Goal: find the strain along [11-20] under uniaxial stress at which the band gap of MgCdS2 (P3m1) reaches 1.973 eV, within 0.007 eV. Calculated with PBE+D4 in VASP 6.6.1. Settings are limited to 0, +1.5, +3 and +4.5 %. Other values cannot be run.

First calculation at 0 % gives 2.015 eV. The value from the first run was too high. That run was already at an end of the available settings. So the search moves to the one side left. Next is +3 %, with 1.928 eV.

By a straight line through the last two points, the target lies at about +1.4 %. The run at +1.5 %, the closest setting available, gives 1.972 eV. That is within the tolerance. We stop here.

Table of runs, in order:

| strain (%) | band gap (eV) |
|---|---|
| 0 | 2.015 |
| 3 | 1.928 |
| 1.5 | 1.972 |